Using SIESTA with PBEsol, several runs were made to find the thickness of a film with (010) faces at which InPb (C2/m) has a work function of 3.698 eV, allowing a difference of 0.009 eV. Calculations can only be carried out at the following settings: 3.4, 6.9, 10.3 and 13.7 Å.

The first run, at 3.4 Å, gives 3.782 eV.

Since the first result was too high and it came from the setting at the very end of the range, the search had to move in the only direction left. This led to 10.3 Å, which gave 3.694 eV. This is within the tolerance of the target, so the search ends here.